The goal is a change in volume per atom of -2.6 % for Si3Ge5 (P3m1), give or take 0.1 %. The question is what pressure gets there. We use PBE calculations in VASP to find out. Runs were possible at a fixed set of settings only. These were 0.5, 1, 1.5 and 2 GPa.

At 1 GPa, the calculation gives -1.4 %. That is too high. One run does not show which way to go, so we try 1.5 GPa. It gives -2.0 %.

A straight line through the last two runs hits the target at about 2.00 GPa. The nearest available setting is 2 GPa. It gives -2.6 %. That is within the tolerance, and the search ends.